## Ionisation energy of Zn4SeS3 (P3m1) as a function of thickness of a film with (11-20) faces

The question is which thickness of a film with (11-20) faces gives Zn4SeS3 (P3m1) an ionisation energy of 6.375 eV, allowing 0.010 eV. It is settled by LDA calculations in VASP 6.6.1. Calculations are available only at the following settings: 3.8, 5.7, 7.6 and 9.5 Å.

At 9.5 Å, the starting point, the result is 6.087 eV. Too low a value at the very first setting, which lies at one end of the range, leaves settings on one side only. Of these, 5.7 Å is tried next and gives 6.303 eV.

The direction was right but the step too small. At 3.8 Å, further on, the result is 6.370 eV. With that, the result lies within the tolerance, and the search stops after three runs.